Using VASP at the PBEsol level, we search for the share of Nb replaced by V at which the lattice parameter b of TaNbN (Cm) equals 8.7838 Å within 0.0200 Å. Calculations could be carried out only at 0, 33.3, 66.7 and 100 %.

The search starts at 33.3 % and returns 9.0396 Å.

Because the value is too high and one run alone does not reveal which way to proceed, a second calculation at 100 % is carried out. It returns 8.7942 Å. This falls within the tolerance, and the search is accordingly concluded.